Using the unnamed code with PBEsol, 10 crystals of space group Cm are screened one at a time for a minimum optical phonon frequency of 60.50 cm⁻¹, within 2.00 cm⁻¹. For each candidate, the volume per atom is already known from earlier calculations:

| candidate | volume per atom (Å³) |
|---|---|
| AlGaIn2N4 | 13.0 |
| In4SbP3 | 27.5 |
| In4SbAsP2 | 28.2 |
| YScO3 | 13.3 |
| Si4SnC5 | 11.3 |
| AlGaInP3 | 21.9 |
| Al2InSb2As | 28.5 |
| AlGaInAs3 | 24.4 |
| AlGaInSb3 | 30.6 |
| Ge3TeSeS | 22.5 |

Earlier results for crystals of space group Cm show that those with a larger volume per atom mostly have a lower minimum optical phonon frequency. This guides the choice of candidates. The first candidate is Si4SnC5, and its minimum optical phonon frequency comes out as 152.90 cm⁻¹. The value is above target. A larger volume per atom should help, so AlGaInSb3 (volume per atom 30.6 Å³) was run next and gives 45.03 cm⁻¹. The next choice follows a straight line through the last two results, which reaches the target at a volume per atom near 27.8 Å³. Nearest remaining is In4SbP3 (27.5 Å³), with 37.59 cm⁻¹. In4SbP3 goes against the rule of thumb, showing that volume per atom does not fully determine the result. Further candidates follow. Since the result falls short, Ge3TeSeS is chosen for its smaller volume per atom of 22.5 Å³. Result: 59.61 cm⁻¹. Since this crystal fits, the search stops after four runs.